# The elastic constant C11 of crystals that contain tin and the search for a specified value

Among 9 crystals that contain tin, one with an elastic constant C11 within 5.00 GPa of 97.62 GPa is sought. Calculations are performed with rev-vdW-DF2 in Quantum ESPRESSO for a single candidate at a time.

The volume per atom of each candidate is known from earlier calculations and is listed below.

| candidate | volume per atom (Å³) |
|---|---|
| SnSeS (P3m1) | 24.741 |
| ZnSnO2 (P4mm) | 17.301 |
| Si3SnO6 (R3) | 13.210 |
| SnCl4 (P-43m) | 30.630 |
| AlSnPS (P3m1) | 24.444 |
| SnBr4 (P-43m) | 36.452 |
| SnO (P4/nmm) | 17.954 |
| SnI4 (P-43m) | 45.823 |
| SnPb3O6 (R3) | 16.704 |

For crystals that contain tin, earlier results indicate that the elastic constant C11 is mostly lower where the volume per atom is larger. This trend is used to choose the next candidate.

For SnI4, the first candidate, the elastic constant C11 comes out as 9.35 GPa. As the result falls short of the target, the next candidate should have a smaller volume per atom. SnCl4, at 30.630 Å³, is chosen and yields 10.78 GPa. Since the result is too low, the search moves to a smaller volume per atom. The candidate ZnSnO2, whose volume per atom is 17.301 Å³, gives 98.39 GPa. The search among the crystals is therefore complete, with this crystal meeting the target of 97.62 GPa.